One at a time, 13 crystals that contain iridium are calculated with r2SCAN in VASP 6.6.1 until one has a maximum zone-centre phonon frequency without LO shift of 179.13 cm⁻¹, within 10.00 cm⁻¹.

The mean atomic mass of each candidate is already known and is listed below.

| candidate | structure | mean atomic mass (u) |
|---|---|---|
| PtIrSi | half-Heusler | 138 |
| CaIr2 | cubic Laves | 142 |
| CrIr3 | Cu3Au type | 157 |
| IrSb3 | Im-3 | 139 |
| Co3IrSi4 | R3 | 60 |
| IrRu | P4/mmm | 147 |
| IrSi | Pnma | 110 |
| Ir2Si | P6_3/mmc | 138 |
| ScIr3 | Cu3Au type | 155 |
| IrRuSi2 | P4/mmm | 87 |
| LaIr2 | cubic Laves | 174 |
| IrSbTe | P2_13 | 147 |
| HfIr3 | Cu3Au type | 189 |

In earlier results for crystals that contain iridium, the maximum zone-centre phonon frequency without LO shift was mostly lower where the mean atomic mass was higher. This rule, limited to crystals that contain iridium, informs the selection.

1. First candidate: IrSi. It gives 434.02 cm⁻¹.
2. Too high. The next candidate should have a higher mean atomic mass, so LaIr2 (174 u) is tried. It gives 192.05 cm⁻¹.
3. Linear estimate from the last two results: a mean atomic mass of about 177 u. The closest remaining candidate is HfIr3, at 189 u. It gives 175.53 cm⁻¹.

This is the crystal in question, and the search ends.